At which biaxial strain in the (001) plane does the in-plane stress of WMo3O12 (Pm) reach -6.187 GPa within 0.600 GPa? Determined by calculations with rVV10 in the unnamed code. Only the settings -2.4, -1.2, +1.2 and +2.4 % are available for runs.

Run 1 at +2.4 %: 4.876 GPa. As more stretching needs more tensile stress, a value that is too high points to -1.2 %. That run gives -3.084 GPa. A straight line through the last two runs reaches the target at about -2.6 %. The nearest available setting, -2.4 %, gives -6.524 GPa. The search is complete after three runs, as this result lies within tolerance.